We searched for the pressure that brings the lattice parameter a of CaMgC2O6 (R-3) to 4.7231 Å within 0.0050 Å, using PET-OMAD-S in UPET. The possible settings are 0, 4, 8 and 12 GPa, and no others.

Starting at 0 GPa, we obtain 4.8162 Å. The value so far is too high. Since pressure usually shortens the lattice parameters, the next setting is 8 GPa, which gives 4.7490 Å. From a straight line through the last two runs, the estimate is 11.1 GPa. The run at 12 GPa, nearest to it, gives 4.7251 Å. That is within tolerance, so no further run is needed. The search took three runs.